The question is at which strain along [001] under uniaxial stress the transverse strain of NiCuHg2 (P4/mmm) reaches -0.654 %, within 0.070 %. I answer it with PBE calculations in VASP. Only the following settings can be run: -1.6, -0.8, +0.8 and +1.6 %.

At -0.8 % the result is 0.357 %. Status: the value is too high. From physics, a crystal that is stretched in one direction usually shrinks across it. I therefore ran +0.8 % next, which returned -0.352 %. The straight line through the last two results meets the target at about +1.48 %. At +1.6 %, the closest setting, the result is -0.680 %. The result is within tolerance of the target, so no further runs are needed. Total: three runs.